The question was which of 11 crystals of space group I-4m2 that contain phosphorus has a band gap of 1.21 eV, within 0.05 eV. We calculated the band gap for one candidate at a time with PBE in CP2K.

The table below lists the volume per atom of each candidate, taken from earlier calculations.

```
candidate   volume per atom (Å³)
Al8Sb4AsP3                 25.69
AlGa2AsP2                  21.90
In3AsP2                    27.68
GaSb2As2P                  28.97
In3Sb2P                    33.19
Al2InSbP2                  25.67
In5SbAs2P2                 29.82
Al8Sb4As3P                 26.48
Al2GaP2N                   16.83
AlGa2P3                    20.95
Ga3Sb2P                    26.94
```

Earlier results for crystals of space group I-4m2 that contain phosphorus showed that those with a larger volume per atom mostly have a smaller band gap. This guided the choice of candidates.

1. For In3AsP2, the first candidate, the result was 0.00 eV.
2. The value was below the target. We moved to a smaller volume per atom and took AlGa2P3 (20.95 Å³), which gave 1.72 eV.
3. The last two results, on a straight line, pointed to a volume per atom of about 22.95 Å³. Among those left, AlGa2AsP2 (21.90 Å³) was nearest. Its result was 1.22 eV.

This crystal met 1.21 eV, which ended the search after three runs.